**FeCo (CsCl type): adjusting the pressure to obtain a set mean nearest-neighbour distance**

I wanted to know at which pressure the mean nearest-neighbour distance of FeCo (CsCl type) would come to 2.4239 Å, within 0.0008 Å. This was worked out with PBEsol calculations in GPAW 26.7.0. We were able to run the calculations at 0, 1.5, 3 and 4.5 GPa and at no other settings.

At 4.5 GPa, the first calculation gave 2.4185 Å.

At this point the value was too low. From physics, pressure usually brings the atoms closer together. Following this, 1.5 GPa was run next and gave 2.4290 Å.

The last two runs, joined by a straight line, pointed to about 3.0 GPa. Since the nearest available setting was 3 GPa, the run was made there. It gave 2.4237 Å.

This met the target of 2.4239 Å within the tolerance, so the search was complete.